The task is to find, among 13 crystals that contain hafnium, a crystal with a density of 9.57 g/cm³, give or take 0.20 g/cm³. We compute the candidates one by one with PBE in CP2K 2026.2.

We already have the mean atomic mass for each crystal, listed below.

| candidate | structure | mean atomic mass (u) |
|---|---|---|
| SrZrHfPbO6 | R3m | 66.1 |
| HfTiTaN3 | P3m1 | 74.9 |
| ZrHf | Cmmm | 134.9 |
| ZrHf3CN3 | Pmm2 | 85.1 |
| HfTiO4 | I4_1/amd | 48.4 |
| HfTeF2 | P4/mmm | 86.0 |
| HfTaC2 | R-3m | 95.9 |
| HfNiSi4 | R-3m | 58.3 |
| ZrHfNb2N4 | Pmm2 | 63.9 |
| HfTi3O8 | P-4m2 | 37.5 |
| HfCoSi | half-Heusler | 88.5 |
| HfNb4C2N3 | R3m | 61.6 |
| HfCoIr2Si4 | Pm | 91.8 |

We use a trend from earlier results for crystals that contain hafnium: where the mean atomic mass is higher, the density is mostly higher.

First candidate: HfNiSi4, with 6.18 g/cm³. The value is below the target. We move to a higher mean atomic mass and try HfCoIr2Si4 (91.8 u), which gives 10.40 g/cm³. The linear estimate is a mean atomic mass of about 85.2 u. The closest remaining candidate is ZrHf3CN3, at 85.1 u, which gives 11.78 g/cm³. ZrHf3CN3 goes the wrong way, against the rule of thumb. The mean atomic mass alone does not decide the result. Since the result is too high, the next candidate has a lower mean atomic mass: ZrHfNb2N4, at 63.9 u, giving 9.44 g/cm³. The result meets the target of 9.57 g/cm³, so this is our crystal.